**Locating a prescribed product of resistivity and mean free path within a set of crystals that contain rhodium**

We seek a crystal with a product of resistivity and mean free path of 9.627 ×10⁻¹⁶ Ω m², within 0.500 ×10⁻¹⁶ Ω m², among 12 crystals that contain rhodium. Each candidate is calculated in turn with r2SCAN, using VASP.

Earlier calculations give the volume per atom of each candidate. The values are listed below.

```
candidate    structure  volume per atom (Å³)
NbAlRhW           P4mm                 15.52
In2Rh           P4/mmm                 21.20
PdRh            P4/mmm                 14.36
SrRh2      cubic Laves                 19.03
RhIr            P4/mmm                 14.02
TaCuRhRu          P4mm                 14.23
LaRh2      cubic Laves                 18.68
TaAlRhRu          P4mm                 14.56
NbGaRhRu          P4mm                 14.68
PtRh            P4/mmm                 14.54
AlRhRuW           P4mm                 13.99
NbAlRhRu          P4mm                 14.54
```

Among crystals that contain rhodium, the volume per atom and the product of resistivity and mean free path mostly rise together, according to earlier results. The search uses this relation.

The first candidate is RhIr. Its product of resistivity and mean free path comes out as 3.672 ×10⁻¹⁶ Ω m². Too low a value calls for a larger volume per atom. The candidate SrRh2, with 19.03 Å³, is calculated next and gives 9.515 ×10⁻¹⁶ Ω m². This crystal is therefore the one sought, and the search ends.